PET-OMAD-S calculations in UPET are used to find the pressure that gives PbSb2O6 (P-31m) a lattice parameter c of 5.170 Å. A result within 0.010 Å counts as a match. Runs are available only at 0, 2.5, 5 and 7.5 GPa.

At 0 GPa, the first result is 5.367 Å. So far the result is too high. Since pressure usually shortens the lattice parameters, the search moves to 5 GPa. The value there is 5.165 Å. The result meets the target within the tolerance. No further runs are needed.